Picking a crystal from crystals of three elements by its band gap

The task is to find, among 12 crystals of three elements, one whose band gap is 1.57 eV, within 0.05 eV. Candidates are calculated one after another with G0W0@PBEsol in VASP 6.6.1. All structures used here come from a prior relaxation with rev-vdW-DF2.

For each candidate, the mean atomic mass is known in advance:

```
candidate,mean atomic mass (u)
MgCdO2 (P4/nmm),42.18
B2PN (Pmm2),16.65
AlBN2 (P3m1),16.45
WMoS4 (P-6m2),68.01
Ge3SnS4 (Pm),58.10
CdSnO2 (Cm),65.78
GeSnSe2 (P2_1/m),87.32
BiSeCl (P6_3mc),107.80
GaIn3Se4 (P3m1),91.26
WMoTe4 (P-6m2),131.70
MoSeS (P6_3mc),68.99
Sc2Ge2Se5 (P-3m1),70.00
```

Earlier results for crystals of three elements show that those with a higher mean atomic mass mostly have a smaller band gap. We use this to guide the choice.

The first candidate is B2PN, with a band gap of 2.11 eV.

The last value is too high. A higher mean atomic mass points to MgCdO2, at 42.18 u, which gives 1.60 eV.

This crystal meets the target, and the search ends after two runs.